## Na3ClO (Pm-3m): solving for the biaxial strain in the (111) plane at a wanted density

Question: at what biaxial strain in the (111) plane does the density of Na3ClO (Pm-3m) reach 2.190 g/cm³, within 0.006 g/cm³? I answered this with PBEsol calculations in VASP. The setting can only take the values -2, -1, 0, +1 and +2 %.

I began at 0 % and got 2.220 g/cm³. The last value is too high, and stretching a crystal usually lowers its density. The next setting is therefore +1 %, with a result of 2.192 g/cm³. That is close enough to 2.190 g/cm³ to be within the tolerance, so no further runs are needed.